### Which of the crystals that contain silicon has the wanted transverse speed of sound

Among 10 crystals that contain silicon, which has a transverse speed of sound of 3.76 km/s? We accept a deviation of 0.10 km/s. The transverse speed of sound comes from MACE-MPA-0 calculations in MACE, one candidate at a time.

The table gives the known mean atomic mass of each candidate.

```json
[
  {"candidate": "W3SiGe5", "structure": "Fmm2", "mean atomic mass (u)": 105},
  {"candidate": "NbWSi4", "structure": "P4/mmm", "mean atomic mass (u)": 65},
  {"candidate": "PdPtSi", "structure": "half-Heusler", "mean atomic mass (u)": 110},
  {"candidate": "Sr3SiS", "structure": "Imma", "mean atomic mass (u)": 65},
  {"candidate": "TiSiO4", "structure": "Pmn2_1", "mean atomic mass (u)": 23},
  {"candidate": "Ga4SiPb", "structure": "R3m", "mean atomic mass (u)": 86},
  {"candidate": "Ni3Pt5Si8Ge8", "structure": "I4/mmm", "mean atomic mass (u)": 82},
  {"candidate": "Ru4Si3C", "structure": "R3", "mean atomic mass (u)": 63},
  {"candidate": "Hf3Rh3SiGe2", "structure": "P-6", "mean atomic mass (u)": 113},
  {"candidate": "Si7GeSn2", "structure": "Cm", "mean atomic mass (u)": 51}
]
```

Earlier results on crystals that contain silicon show mean atomic mass and transverse speed of sound moving in opposite directions in most cases. So a higher mean atomic mass points to a lower transverse speed of sound.

1. The first candidate is Sr3SiS. Its transverse speed of sound comes out as 1.61 km/s.
2. That is too low. So we take a crystal with a lower mean atomic mass: TiSiO4 (Pmn2_1), at 23 u. It gives 5.89 km/s.
3. Assuming a straight line through the last two results, the target lies at a mean atomic mass of about 44 u. We pick Si7GeSn2, whose mean atomic mass of 51 u is closest, and get 3.05 km/s.

The search stopped after three runs without a match. The guiding rule and the results place the wanted mean atomic mass between 23 u and 51 u. No untried crystal lies in this interval. The closest value, 3.05 km/s, belonged to Si7GeSn2.